### Screening crystals of three elements for a target transverse speed of sound

Among 11 crystals of three elements, we look for one whose transverse speed of sound is 1.651 km/s, give or take 0.090 km/s, using PET-OMAD-S in UPET to calculate one candidate after another.

From earlier calculations, the mean nearest-neighbour distance of each candidate is already known:

```
candidate	structure	mean nearest-neighbour distance (Å)
CsLiTe	P4/nmm	3.15
TiWN	P4/nmm	2.16
AlInS2	C2/c	2.43
Ga4InN5	R3m	1.96
ZnWO4	P2/c	1.88
In3Ag12Au	Pmmm	2.89
Al6AsN5	P31m	1.94
Sr2CaBi2	P-3m1	3.32
Ta3W2C5	I4/mmm	2.18
Na2LiSb	P6_3mc	2.91
Si3Ge9Sn4	P3m1	2.48
```

Within crystals of three elements, earlier results link a larger mean nearest-neighbour distance to a lower transverse speed of sound in most cases. That link steers the choice.

We begin with Ta3W2C5. Its transverse speed of sound comes out as 3.134 km/s. Since the result is too high, the search turns to Na2LiSb, whose mean nearest-neighbour distance is larger at 2.91 Å. Its result is 1.446 km/s. The last two results, taken along a straight line, suggest a mean nearest-neighbour distance of about 2.82 Å. Among the remaining candidates, In3Ag12Au with 2.89 Å lies closest. Its result is 1.633 km/s. The value lies within the tolerance, which makes this crystal the answer to the search.